We look for the biaxial strain in the (0001) plane that brings the product of resistivity and mean free path of Ti (hcp) to 12.07 ×10⁻¹⁶ Ω m², allowing a deviation of 0.02 ×10⁻¹⁶ Ω m². Each run uses r2SCAN in the unnamed code. Runs are possible at -2.4, -1.6, -0.8 and 0 % and at no other setting.

The first run, at -0.8 %, gives 12.16 ×10⁻¹⁶ Ω m². Since the result is too high and one point alone does not give a direction, a second run follows at 0 %. The result is 12.07 ×10⁻¹⁶ Ω m². This meets the target of 12.07 ×10⁻¹⁶ Ω m² within the tolerance, and the search ends.